I have 12 crystals that contain molybdenum to choose from and want one with a formation energy of -0.5623 eV/atom, within 0.0200 eV/atom. The formation energy is calculated with PET-OMat-S+D3(BJ) in UPET, candidate by candidate. I do not need to calculate the mean atomic mass. It is known for all candidates and listed here.

```
candidate         mean atomic mass (u)
WMoS4 (Pmma)                        68
W3MoTe2Se5S (Pm)                   111
WMo3Se2S6 (Cm)                      68
MoSeS (P-3m1)                       69
MoTeSe (P-3m1)                     101
WMo3S8 (Cmcm)                       61
WMoSe4 (C2/m)                       99
MoTeSe (R3m)                       101
Mo2TeSe3 (Cm)                       93
WMoSe3S (P2_1/m)                    91
MoTeSe (P-6m2)                     101
W3MoSe4S4 (Pm)                      91
```

For crystals that contain molybdenum, earlier results suggest that the formation energy is mostly higher where the mean atomic mass is higher. I let this guide the search.

For WMoS4, the first crystal I calculate, the result is -0.9807 eV/atom. That is too low, so I turn to a crystal with a higher mean atomic mass: MoTeSe (P-3m1), whose mean atomic mass is 101 u. It gives -0.4555 eV/atom. A linear estimate based on the last two results points to a mean atomic mass of about 94 u. With 93 u, Mo2TeSe3 is the closest candidate left. It gives -0.5736 eV/atom. After three runs, Mo2TeSe3 gives -0.5736 eV/atom and so meets the target.